Target: minimum direct gap of 5.51 eV, within 0.10 eV, among 9 crystals that contain oxygen. Method G0W0@r2SCAN, program VASP 6.6.1, one candidate per run. Prior to these calculations, all structures had been relaxed with PBEsol. Already available for all candidates is the mean atomic mass:

\begin{tabular}{lrr}
\hline
candidate & structure & mean atomic mass (u) \\
\hline
Ca2Zr2S3O3 & Fmm2 & 41 \\
ScNbO4 & Cmmm & 34 \\
Na2BH4ClO4 & P4/nmm & 13 \\
Zr2HfTiO8 & C222 & 45 \\
AlGa2Cu3O6 & C2/m & 38 \\
BiO2 & C2/c & 80 \\
AlGa2Ag3O6 & C2/m & 49 \\
Ca2Hf2S3O3 & Fmm2 & 58 \\
AsO2 & C2/c & 36 \\
\hline
\end{tabular}

Earlier results for crystals that contain oxygen show that those with a higher mean atomic mass mostly have a smaller minimum direct gap. This trend, which holds for crystals that contain oxygen, was used to guide the choice.

1. The first candidate is BiO2. Its minimum direct gap comes out as 2.37 eV.
2. To raise the value, AlGa2Ag3O6 is calculated (mean atomic mass 49 u, lower): 2.54 eV.
3. Below target, hence a candidate with a lower mean atomic mass: Na2BH4ClO4 (mean atomic mass 13 u) gives 8.01 eV.
4. A straight line through the last two results puts the target at a mean atomic mass of about 29 u. Of those left, ScNbO4 comes nearest (34 u) and gives 3.71 eV.

Search closed without a match. From the results so far and the rule used to guide the search, the wanted crystal is expected to have a mean atomic mass between 13 u and 34 u, but none of the untried candidates falls in that range. The closest result was obtained for ScNbO4, at 3.71 eV. Runs made: four runs.